# Tuning Y2Sc3N5 (C2/m) to a chosen strain normal to the plane by varying the biaxial strain in the (001) plane

The question here is at which biaxial strain in the (001) plane the strain normal to the plane of Y2Sc3N5 (C2/m) reaches 0.4 %, within 0.1 %. We answer it with PBE calculations in GPAW 26.7.0. Runs can be done at -1.5, -0.75, +0.75 and +1.5 %, but not at any setting in between or beyond.

At -1.5 %, the first result is 0.8 %. So far the value is too high. Since a crystal that is stretched in a plane usually gets thinner across it, the next setting to try is +0.75 %, which gives -0.4 %.

From a straight line through the two latest results, the target should be reached at about -0.75 %. Running at -0.75 %, the nearest option, gives 0.4 %. This run at -0.75 %, with 0.4 %, is close enough to 0.4 %, and the search ends here after three runs.

The table below lists every run described above, in the order in which they were made.

| strain (%) | normal strain (%) |
|---|---|
| -1.5 | 0.8 |
| 0.75 | -0.4 |
| -0.75 | 0.4 |